# Reaching a set mean nearest-neighbour distance in La3InN (Pm-3m) by changing the biaxial strain in the (001) plane

For La3InN (Pm-3m), which biaxial strain in the (001) plane brings the mean nearest-neighbour distance to 2.7833 Å, within 0.0020 Å? We calculate it with AM05, using SIESTA. Only 0, +1.5, +3 and +4.5 % are possible settings for a run here.

We start at 0 % and get 2.7605 Å.

The current value is too low, and stretching a crystal usually moves its atoms apart. So the next run uses +3 %. The result is 2.7820 Å.

That is within the tolerance, so the search stops here.